We want a crystal with a formation energy of −1.317 eV/atom, give or take 0.050 eV/atom, from a set of 10 crystals of four elements. Each candidate gets its own PBEsol calculation in VASP. For reference, the table below gives the volume per atom of the candidates, taken from earlier calculations.

```
candidate,structure,volume per atom (Å³)
GaCuTeSe,P3m1,24.12
NiPdIr2Ge4,Pm,15.00
Hf2Nb2WN5,Immm,10.70
BaMgBiCl,P4/nmm,35.41
TiNbSi3Ge,C222,14.48
Ba3Zr2HfO9,P4/mmm,14.51
ZrHfNb2N4,P2/m,11.01
MnNiSeS,Pmc2_1,16.99
HfTiWN3,P3m1,10.19
ZrHf2TiSi4,Pmmm,16.43
```

The choice is guided by earlier results for crystals of four elements. There, crystals with a larger volume per atom mostly had a higher formation energy. For MnNiSeS, the first candidate, the calculation gives −0.349 eV/atom. That is above the target. A crystal with a smaller volume per atom should help, so HfTiWN3 (10.19 Å³) is next, giving −1.316 eV/atom. That matches −1.317 eV/atom within the tolerance, so this is our crystal.